The share of Cd replaced by Zn at which CdTe (wurtzite) attains a chosen band gap

Using the unnamed code with PBEsol, we looked for the share of Cd replaced by Zn at which CdTe (wurtzite) attains a band gap of 1.262 eV, accepting results within 0.030 eV. Runs are available at 0, 12.5, 50, 75 and 100 % and at no other settings.

The first run, at 12.5 %, gives 0.718 eV. The value lies below the target. With only one point we cannot tell the direction, so we tried 50 % next and obtained 0.872 eV. The direction was right, but the step was too small. A run at 75 % gives 1.055 eV. The last step went the right way but not far enough, so we continued to 100 %. This gives 1.271 eV. That result lies within the tolerance, and no further runs were needed. The search took four runs in total. An interpolation between the runs places a value of exactly 1.262 eV at roughly 99.0 %.